Search over strain along [11-20] under uniaxial stress for a chosen mean nearest-neighbour distance of Ti3Co3SiGe2 (P-62m)

Using PET-OMat-S in UPET 0.3.1, I searched for the strain along [11-20] under uniaxial stress at which Ti3Co3SiGe2 (P-62m) has a mean nearest-neighbour distance of 2.4356 Å, to within 0.0008 Å. The available runs cover -3, -2, -1 and 0 % and nothing in between.

The run at −1 % comes out at 2.4419 Å.

With the value too high, I used what is known from physics: stretching a crystal usually moves its atoms apart. That pointed me to −3 %, and the run gave 2.4337 Å.

The target lies between the results at −3 % and −1 %, so I run −2 %, between them. It gives 2.4376 Å.

Neither −3 % nor −2 % gives a result within the tolerance, although these neighbouring settings bracket the target of 2.4356 Å. −3 % is the closer of the two, with 2.4337 Å. If the value changes linearly between them, the target lies at about −2.5 %.